# Worked example: tuning the band gap of GaAl3N4 (Pm-3m) through the pressure

Using VASP 6.6.1 and PBEsol, we search for the pressure at which GaAl3N4 (Pm-3m) reaches a band gap of 1.825 eV within 0.020 eV. Calculations are available only at the following settings: 0, 3, 6, 9 and 12 GPa.

To start, we try 0 GPa, which gives 1.788 eV.

Here the first result is too low, and it came from an extreme setting. That leaves settings on one side only. Taking 6 GPa next, we obtain 1.958 eV.

The target lies between the results at 0 GPa and 6 GPa, so we try 3 GPa, which lies between them. It gives 1.875 eV.

Here the search ends without success. The results for 0 GPa and 3 GPa, two neighbouring settings, bracket the target of 1.825 eV, and neither is close enough. We report 0 GPa as the closest, with 1.788 eV. A straight line between the two would reach the target at about 1.3 GPa.

Gathered in one place, the runs of this exercise are listed below in the sequence in which they were made.

| pressure (GPa) | band gap (eV) |
|---|---|
| 0 | 1.788 |
| 6 | 1.958 |
| 3 | 1.875 |